This memo records a search for the pressure at which TiTa2NbRu4 (Cmmm) has a lattice parameter b of 8.674 Å, within 0.008 Å, using PBE in CP2K 2026.2. Runs are available only at the following settings: 0, 4, 8 and 16 GPa.

A first calculation at 0 GPa returns 8.715 Å. Value so far: too high. Known behaviour: pressure usually shortens the lattice parameters. Next setting: 4 GPa, result 8.671 Å. The target of 8.674 Å is met within tolerance, and the search stops here.